Which pressure gives the target shear modulus for MgSiO3 (R-3)

The target was a shear modulus of 135.5 GPa for MgSiO3 (R-3), with a tolerance of 0.9 GPa, and the setting to find was the pressure. All runs used PBEsol in VASP 6.6.1. Runs were possible at 0, 3, 6, 9 and 12 GPa and at no other settings.

I started at 0 GPa, which gave 125.8 GPa. The result from the first run, made at an end setting, was too low. Because no setting existed past that end, the search could only continue in one direction, and 3 GPa gave 130.9 GPa. Drawing a straight line through the last two results put the target at roughly 5.7 GPa, so I ran the closest available setting, 6 GPa. It gave 135.8 GPa. That matched the target of 135.5 GPa within the tolerance, so I stopped.